**Biaxial strain in the (100) plane as a handle on the volume per atom of ZrTiO4 (Cmmm)**

In this exercise, the biaxial strain in the (100) plane is varied until the volume per atom of ZrTiO4 (Cmmm) lies within 0.02 Å³ of 11.42 Å³. The volume per atom is calculated with SevenNet-0+D3(BJ) in SevenNet. For this exercise, the available settings are limited to -2.4, -1.6, -0.8 and 0 %.

At 0 %, the first run gives 11.83 Å³. So far the result is too high, and it is known that stretching a crystal usually gives it more volume. The search therefore continues with −1.6 % and obtains 11.55 Å³. The last two runs, joined by a straight line, point to about −2.34 %. At −2.4 %, the nearest setting available, the result is 11.42 Å³. With this, the result is within the tolerance and we stop after three runs.